## Worked example: the biaxial strain in the (100) plane at which ZnCu2GeS4 (Ama2) reaches a given strain normal to the plane

Here the biaxial strain in the (100) plane is varied until the strain normal to the plane of ZnCu2GeS4 (Ama2) lies within 0.20 % of 0.87 %. Every run uses r2SCAN and the program VASP. Only the settings -1.5, -0.75, +0.75 and +1.5 % can be computed. Intermediate values are not available.

Starting at +0.75 %, the result is −0.79 %. Our value is too low at this stage. Since a crystal that is stretched in a plane usually gets thinner across it, the next setting to try is −0.75 %, and it gives 0.82 %. The value is now close enough to 0.87 %, and no further runs are needed.